**Sulfur-doped crystals that contain nitrogen: selection by maximum gap near the Fermi level**

This entry seeks a crystal with a maximum gap near the Fermi level of 0.38 eV, within 0.06 eV, among 10 sulfur-doped crystals that contain nitrogen. Each candidate is calculated in turn with r2SCAN, using VASP.

The table below lists the distance to the site's neighbours for each candidate, taken from earlier calculations.

```
candidate   crystal structure                     defect  mean distance to neighbours (Å)
ScInN2                   P2/m  S-doped, cell of 24 atoms                           2.4997
YScN2                  P4/mmm  S-doped, cell of 32 atoms                           2.5412
Sn3N4                    P31c  S-doped, cell of 28 atoms                           2.5019
GaInN2                   P3m1  S-doped, cell of 36 atoms                           2.4364
Sc3AlN4                  Cmmm  S-doped, cell of 32 atoms                           2.3897
Y3Sc2Al2N7                R3m  S-doped, cell of 42 atoms                           2.5019
Al2GaN3                  C222  S-doped, cell of 24 atoms                           2.2587
Si5GeN8                  R-3m  S-doped, cell of 28 atoms                           2.1728
Si3Sn3N8                  P-6  S-doped, cell of 28 atoms                           2.1622
Al3GaIn2N6               P3m1  S-doped, cell of 36 atoms                           2.3041
```

Earlier results for sulfur-doped crystals that contain nitrogen show that those with a larger distance to the site's neighbours mostly have a smaller maximum gap near the Fermi level. This guides the choice of candidate.

S-doped Si3Sn3N8 is taken first. Its maximum gap near the Fermi level is 1.37 eV. The value lies above the target, so S-doped Al3GaIn2N6, whose distance to the site's neighbours of 2.3041 Å is larger, is calculated next, giving 1.14 eV. The result exceeds the target. The next candidate is therefore S-doped GaInN2, whose distance to the site's neighbours is larger at 2.4364 Å, and it yields 0.51 eV. Linear estimation from the last two results points to a distance to the site's neighbours near 2.4637 Å. S-doped ScInN2, whose distance to the site's neighbours is 2.4997 Å, is the closest left, and it gives 1.80 eV. The value for S-doped ScInN2 departs from the target rather than approaching it, so the distance to the site's neighbours is only a partial guide. With the result above the target, S-doped YScN2 follows, having a distance to the site's neighbours of 2.5412 Å, which is larger. Its result is 0.38 eV. This crystal meets the target within the tolerance and is the one sought, found after five runs.